Using VASP 6.6.1 with PBEsol, we locate the pressure at which Sr2TiO4 (I4/mmm) reaches a lattice parameter c of 12.1607 Å to within 0.0200 Å. The available settings are limited to 0, 5, 10 and 15 GPa.

The search begins at 0 GPa, which gives 12.5212 Å. We know that pressure usually shortens the lattice parameters. As the present value is too high, the search continues with 5 GPa and obtains 12.3841 Å. A straight line through the last two runs reaches the target at about 13.1 GPa. The nearest available setting is 15 GPa, which gives 12.1649 Å. This satisfies the tolerance, and the search concludes.

The next table records the complete sequence of runs described in this section, in the order in which we made them.

| pressure (GPa) | c (Å) |
|---|---|
| 0 | 12.5212 |
| 5 | 12.3841 |
| 15 | 12.1649 |